Using VASP with r2SCAN, I determine at which pressure the lattice parameter a of Mg5PbSe3S3 (Cm) is 14.669 Å, to within 0.070 Å. The protocol allows runs at 0, 2, 4 and 8 GPa and at no other settings.

My first calculation is at 0 GPa, with a result of 15.095 Å. The last run left the value too high. Given that pressure usually shortens the lattice parameters, the next setting should be 2 GPa. With it I get 14.882 Å. Drawing a straight line through the last two runs puts the target at roughly 4.0 GPa. I take 4 GPa, the nearest available, and get 14.704 Å. The result lies within the tolerance. I end the search after three runs.